**Finding the pressure at which ReMoS4 (R3m) reaches the wanted volume per atom**

This report tracks a search for the pressure that brings the volume per atom of ReMoS4 (R3m) to 15.915 Å³ within 0.060 Å³, using PBE+D3(BJ) in VASP. Calculations can be run at 0, 1.5, 3 and 4.5 GPa and at no other settings.

Starting at 0 GPa gives 17.058 Å³. The value so far is too high. Since pressure lowers the volume per atom, the next run used 1.5 GPa, which gave 16.593 Å³. By a straight line through the last two points, the target lies near 3.7 GPa. At 3 GPa, the closest available, the result is 16.229 Å³. A straight line through the last two results meets the target at about 4.3 GPa, so we run at the nearest available setting, 4.5 GPa, and get 15.925 Å³. This is close enough to the target, and the search ends after four runs.